**Searching over biaxial strain in the (0001) plane for a target band gap in Li16Ta2N8O (R-3)**

The task is to find the biaxial strain in the (0001) plane at which Li16Ta2N8O (R-3) has a band gap of 3.43 eV. A result within 0.01 eV counts. We use PBE in VASP 6.6.1. The available settings are -1.5, -0.75, 0, +0.75 and +1.5 %. No values in between can be computed here.

Run one, at 0 %, gives 3.41 eV.

We are too low, and one point says nothing about the slope. Next we run at +0.75 %, and get 3.39 eV.

Draw a straight line through the last two runs. It reaches the target at about -0.75 %. The nearest available setting is -0.75 %. It gives 3.43 eV.

That is within the tolerance, so the search ends.

Here is the full list of runs. The order is the order of calculation.

```json
[
  {"strain (%)": 0, "band gap (eV)": 3.41},
  {"strain (%)": 0.75, "band gap (eV)": 3.39},
  {"strain (%)": -0.75, "band gap (eV)": 3.43}
]
```